Finding the biaxial strain in the (001) plane at which Hf2TiVN4 (Cmmm) reaches a target mean nearest-neighbour distance

At which biaxial strain in the (001) plane does the mean nearest-neighbour distance of Hf2TiVN4 (Cmmm) reach 2.1986 Å, within 0.0020 Å? This question is answered by calculations with MACE-MPA-0 in MACE. Calculations can be carried out only at the following settings: -1, 0, +1 and +2 %.

A first calculation is made at 0 %. The result is 2.1904 Å. Because the current value is too low and stretching a crystal usually moves its atoms apart, the setting is moved accordingly. The run at +2 % gives 2.2042 Å.

According to a straight line through the last two points, the target lies at roughly +1.2 %. At +1 %, the nearest available setting, the value is 2.1995 Å. The result falls within the tolerance, and the search stops after three runs.